The question is at which biaxial strain in the (110) plane the density of states near the Fermi level of Pd (fcc) reaches 2.04 states/eV per atom, within 0.01 states/eV per atom. It is answered by calculations with r2SCAN in VASP. At settings other than -3, -2, -1 and 0 %, no runs could be done.

The calculation at 0 % serves as a starting point and gives 2.08 states/eV per atom.

At the outermost setting the first result exceeds the target. The remaining candidates all lie on one side of it, so -1 % follows, with the result 2.04 states/eV per atom. Since this value satisfies the tolerance, the search terminates after two runs.